We want to find the strain along [010] under uniaxial stress at which AlIn4As5 (Cm) has a volume per atom of 26.73 Å³, give or take 0.03 Å³. The runs use PET-OMAD-S in UPET 0.3.1. The choice is limited to -3, -1.5, 0, +1.5 and +3 %. Runs at other settings are not possible.

At 0 %, the first calculation gives 27.07 Å³.
The result so far is too high, and stretching a crystal usually gives it more volume. On that basis the search continues with −3 %, which returns 26.71 Å³.
This meets the target of 26.73 Å³ within the tolerance, so no further runs are needed.
If we interpolate between the runs, the setting for exactly 26.73 Å³ comes out at about −2.83 %.